The question is which of 12 crystals of three elements has a Debye temperature of 290 K, within 10 K. The Debye temperature is calculated with PBEsol in VASP, one candidate at a time. For each candidate, the volume per atom was calculated earlier. The table below collects these values.

| candidate | structure | volume per atom (Å³) |
|---|---|---|
| Hf2TaC3 | I4/mmm | 11.74 |
| Mn3InC | Pm-3m | 11.50 |
| ScAlO3 | R3c | 9.75 |
| AlCu2Ag2 | I4mm | 14.13 |
| NiSb2O6 | P-31m | 11.32 |
| LuPtBi | half-Heusler | 23.63 |
| CaTiO3 | R-3 | 11.98 |
| Lu3MgO | Pm-3m | 20.15 |
| TiTaRh6 | Fm-3m | 13.98 |
| Al5RhW2 | P4/mmm | 14.75 |
| NbW2Si6 | C222 | 13.64 |
| AlGa3Se6 | R3 | 21.07 |

Among crystals of three elements, a larger volume per atom mostly goes with a lower Debye temperature. Earlier results show this. The search uses it as a guide. Hf2TaC3 is calculated first. It gives 582 K. Since the value is too high, Lu3MgO follows. Its volume per atom of 20.15 Å³ is larger. The calculation gives 298 K. Its value meets the target of 290 K within the tolerance. The search stops with this crystal.